The aim was to identify which of 12 crystals of space group R3c that contain oxygen had an elastic constant C44 of 70.4 GPa within 2.0 GPa. Candidates were calculated one after the other with MACE-MPA-0+D3(BJ) in MACE.

For each candidate, the formation energy had been obtained in earlier calculations. These values are shown below.

| candidate | formation energy (eV/atom) |
|---|---|
| ScInO3 | -2.759 |
| NaBiO3 | -1.349 |
| ScAlO3 | -3.485 |
| MgTiO3 | -3.159 |
| LiNbO3 | -2.676 |
| AlInO3 | -2.484 |
| LiTaO3 | -2.926 |
| GaInO3 | -1.922 |
| ScGaO3 | -2.891 |
| HfZnO3 | -2.843 |
| LuGaO3 | -2.969 |
| ZrZnO3 | -2.698 |

Among crystals of space group R3c that contain oxygen, a higher formation energy had mostly gone with a lower elastic constant C44 in earlier results, and this was used to select the next candidate.

The first candidate was ScGaO3, with a calculated elastic constant C44 of 75.6 GPa. The value lay above the target, and the search moved to a higher formation energy. The candidate ScInO3, with a formation energy of -2.759 eV/atom, gave 74.1 GPa. A straight line through the last two results placed the target at a formation energy of about -2.433 eV/atom. Of the remaining candidates, AlInO3 came closest, with -2.484 eV/atom, and gave 91.2 GPa. With AlInO3, the result moved in the wrong direction, which indicated that the formation energy was not all that counted. Further candidates were calculated. To lower the result, we selected GaInO3, whose formation energy of -1.922 eV/atom was higher, and obtained 68.6 GPa. With 68.6 GPa, GaInO3 satisfied the target, and the search ended after four runs.